I ask at which strain along [100] under uniaxial stress the minimum optical phonon frequency of HfSiO4 (I4_1/amd) reaches 141.9 cm⁻¹, within 0.6 cm⁻¹, and answer it with PET-MAD-S 1.6 calculations in UPET. The available settings are limited to 0, +1.2, +2.4 and +3.6 %. No other settings can be run.

At 0 % the result is 135.9 cm⁻¹.

I began at an extreme setting, and the value came out too low. That leaves the settings on a single side, and of these I take +1.2 % next. The result is 141.6 cm⁻¹.

The result falls inside the tolerance, and I stop the search at this point.